At which biaxial strain in the (100) plane does the mean nearest-neighbour distance of NbN (I4_1md) come to 2.2080 Å, within 0.0020 Å? Calculations with PBE in VASP 6.6.1 answer the question. The data set contains runs at -2, -1, 0, +1 and +2 % only.

The search begins at +1 %, which gives 2.2325 Å. The value so far is too high. Since stretching a crystal usually moves its atoms apart, the search moves to -1 %, which gives 2.2158 Å. A linear estimate from the last two runs puts the target near -1.9 %. We run at -2 %, the closest setting available, and obtain 2.2075 Å. That matches the target of 2.2080 Å within the tolerance, and the search ends after three runs.